### Finding the pressure that gives TiC (rock salt) a chosen maximum zone-centre phonon frequency without LO shift

This section determines the pressure that brings the maximum zone-centre phonon frequency without LO shift of TiC (rock salt) to 519.68 cm⁻¹ within 2.00 cm⁻¹. The calculations use r2SCAN in the unnamed plane-wave code. The setting must come from the list 0, 3, 6 and 9 GPa, as these are the only values at which a run is possible.

The first run, at 0 GPa, gives 507.40 cm⁻¹. The search begins at one end of the available settings. The result lies below the target, which points the search inward. The run with 6 GPa follows and gives 529.51 cm⁻¹. A straight line through the last two runs reaches the target at about 3.3 GPa. The nearest available setting is 3 GPa, and it gives 518.67 cm⁻¹. The result is close enough to the target of 519.68 cm⁻¹, so no further run is needed.